The question to be answered is which of 11 crystals of space group Amm2 has a Young's modulus of 78.8 GPa, within 2.0 GPa. The Young's modulus is calculated for one candidate at a time with PET-MAD-S 1.6 in UPET 0.3.1. The following values of the mean nearest-neighbour distance are available from earlier calculations.

```
candidate	mean nearest-neighbour distance (Å)
Cs4Ag2BiSb	3.2977
Al2Ga2SbAs3	2.4860
GaIn3Sb3As	2.6544
ScVPb2O6	1.9512
AlGa3Sb2As2	2.5294
GePb4C3	2.3702
TaVIn2O8	1.8279
GaIn3Sb3N	2.4100
Si5Sn	2.3851
GaIn3Sb3P	2.6127
Ti4Cu3Ag	2.6118
```

The selection is guided by earlier results for crystals of space group Amm2, in which a larger mean nearest-neighbour distance mostly accompanies a lower Young's modulus.

For Cs4Ag2BiSb, taken first, the Young's modulus comes out as 15.8 GPa. Since the result falls short of the target, the next candidate should have a smaller mean nearest-neighbour distance. GaIn3Sb3P is chosen (2.6127 Å), and 60.9 GPa is obtained. Drawing a straight line through the two most recent results places the target near a mean nearest-neighbour distance of 2.3408 Å. The candidate closest to this is GePb4C3 (2.3702 Å), which yields 78.8 GPa. Since the target of 78.8 GPa is met within the tolerance, this crystal is taken as the answer.